### Which value of the biaxial strain in the (0001) plane gives AlB2PN2 (P3m1) the required volume per atom

We want the biaxial strain in the (0001) plane that brings the volume per atom of AlB2PN2 (P3m1) to 9.43 Å³, with a tolerance of 0.02 Å³. To find it, we run calculations with LDA in Quantum ESPRESSO at several settings. The available settings are limited to -1.5, -0.75, 0, +0.75 and +1.5 %.

As a starting point we take 0 %, which gives 9.32 Å³. The current value is too low, and stretching a crystal usually gives it more volume. Both together point to +1.5 % as the next setting. Running it gives 9.55 Å³. A straight line through the last two runs reaches the target at about +0.72 %. The nearest available setting is +0.75 %, and it gives 9.44 Å³. This is within the tolerance, so the search ends here.